Using PET-OMAD-S in UPET, I searched for the pressure at which YSe (rock salt) has a density of 6.14 g/cm³, to within 0.01 g/cm³. The available runs cover 0, 1, 2, 3 and 4 GPa and nothing in between.

The run at 0 GPa comes out at 6.05 g/cm³. With the value too low, I used what is known from physics: pressure raises the density. That pointed me to 2 GPa, and the run gave 6.22 g/cm³. Drawing a straight line through the last two results puts the target at about 1.1 GPa. At 1 GPa, the nearest setting I can use, the result is 6.14 g/cm³. That is within the tolerance, so I ended the search here after three runs.